Which of 9 crystals that contain sulfur has an effective electron mass of 0.221 mₑ, within 0.006 mₑ? Calculations with vdW-DF3-opt2 in Quantum ESPRESSO 7.5 are run for one candidate at a time. For each candidate, earlier calculations provide the band gap. They are summarised below.

\begin{tabular}{lr}
\hline
candidate & band gap (eV) \\
\hline
BeAg2GeS4 (I-42m) & 0.6 \\
Mg2GaAgS4 (I-42m) & 2.0 \\
Cd4TeSeS2 (I-4) & 0.5 \\
MgZnGaAgS4 (I-4) & 1.7 \\
GaCd2AgS4 (I-42m) & 0.8 \\
GaCd2AgSe2S2 (Fmm2) & 0.6 \\
Zn2GaAgS4 (I-42m) & 1.3 \\
Li2CdSnS4 (I-42m) & 1.7 \\
Zn2BeS3 (Imm2) & 2.8 \\
\hline
\end{tabular}

For crystals that contain sulfur, those with a larger band gap have mostly shown a larger effective electron mass in earlier results. The choice of the next candidate follows this pattern.

The search starts with BeAg2GeS4, which gives 0.169 mₑ.

The value falls short of the target, so the search moves to a larger band gap. The next candidate, Zn2GaAgS4, has 1.3 eV. It yields 0.145 mₑ.

For Zn2GaAgS4, the value moved the wrong way. The band gap alone does not determine the result. Further candidates are examined. Since the result is too low, a candidate with a larger band gap is chosen. Mg2GaAgS4 has a band gap of 2.0 eV and gives 0.212 mₑ.

Too low a value calls for a larger band gap. The candidate Zn2BeS3, with 2.8 eV, is calculated next and gives 0.224 mₑ.

This is the crystal that was looked for. No further candidate needs to be examined.